Calculations with r2SCAN in GPAW 26.7.0 determine at which pressure the lattice parameter c of B2AsN (P-4m2) reaches 4.2612 Å within 0.0020 Å. Runs exist for 0, 3, 6 and 9 GPa and for no other setting.

At 0 GPa, the first run yields 4.2774 Å. The value so far is too high. Since pressure usually shortens the lattice parameters, the next setting is 3 GPa, which gives 4.2600 Å. The target of 4.2612 Å is thus met within tolerance, after two runs. Interpolation between the runs places exactly 4.2612 Å at about 2.79 GPa.